### Candidates among crystals of space group Pm that contain nitrogen for a chosen band gap

Which of 11 crystals of space group Pm that contain nitrogen has a band gap of 2.5 eV, to within 0.2 eV? Each candidate is calculated in turn with r2SCAN in the unnamed code. These calculations start from structures that had already been relaxed with PBE.

Known values of mean atomic mass for the candidates are as follows.

```
candidate	mean atomic mass (u)
TaNb3N4	64
NbCr2RuCN	54
Si5GeN8	23
HfGeSn4N8	60
ScGa2InN4	44
ScAl2InN4	34
ZnAl6SiN8	23
Ge5SnN8	42
ZrSi4GeN8	28
Hf3GeSn2N8	68
Si2GeN4	26
```

The choice is guided by earlier results for crystals of space group Pm that contain nitrogen: in these, the band gap is mostly smaller where the mean atomic mass is higher.

1. Starting with Si5GeN8, the result is 4.4 eV.
2. As the result is too high, the search moves to a higher mean atomic mass, choosing ScGa2InN4 (44 u). This gives 1.8 eV.
3. The result falls short of the target, so a crystal with a lower mean atomic mass is needed. ScAl2InN4, with 34 u, gives 2.5 eV.

This is the crystal being sought, so the search ends here.